Which of the crystals of space group Pm-3m that contain fluorine reaches the wanted linear thermal expansion coefficient at 300 K?

Which of 10 crystals of space group Pm-3m that contain fluorine has a linear thermal expansion coefficient at 300 K of 34.87 ×10⁻⁶/K, within 0.70 ×10⁻⁶/K? We calculate the linear thermal expansion coefficient at 300 K one candidate at a time with PBEsol in VASP. For each candidate, the formation energy is already known from earlier calculations:

| candidate | formation energy (eV/atom) |
|---|---|
| BaSr3F8 | -3.9446 |
| RbK3F4 | -2.7037 |
| Ca3PbF8 | -3.5488 |
| SrPb3F8 | -2.7642 |
| Sr3PbF8 | -3.5655 |
| CaPb3F8 | -2.7515 |
| CsK3F4 | -2.6669 |
| Cs3RbF4 | -2.6655 |
| Ba3PbF8 | -3.5344 |
| Ba3SrF8 | -3.9295 |

For crystals of space group Pm-3m that contain fluorine, earlier results show that the linear thermal expansion coefficient at 300 K mostly rises with the formation energy, with a higher formation energy giving a larger linear thermal expansion coefficient at 300 K. This steers the search.

We start with Ca3PbF8, which gives 19.75 ×10⁻⁶/K. The last value lies below the target, so the next candidate needs a higher formation energy. We choose Cs3RbF4 (-2.6655 eV/atom), which gives 36.88 ×10⁻⁶/K. By linear estimate from the last two results, the target lies near a formation energy of -2.7691 eV/atom. The closest remaining candidate, SrPb3F8 at -2.7642 eV/atom, gives 22.90 ×10⁻⁶/K. The linear estimate through the last two points is a formation energy of -2.6797 eV/atom. The nearest candidate still open is CsK3F4, with -2.6669 eV/atom. The result is 38.85 ×10⁻⁶/K. A linear estimate from the last two results suggests a formation energy of roughly -2.6912 eV/atom. The closest remaining candidate is RbK3F4, with -2.7037 eV/atom, whose calculation yielded 34.42 ×10⁻⁶/K. With this result the crystal matches 34.87 ×10⁻⁶/K, and the search stops after five runs.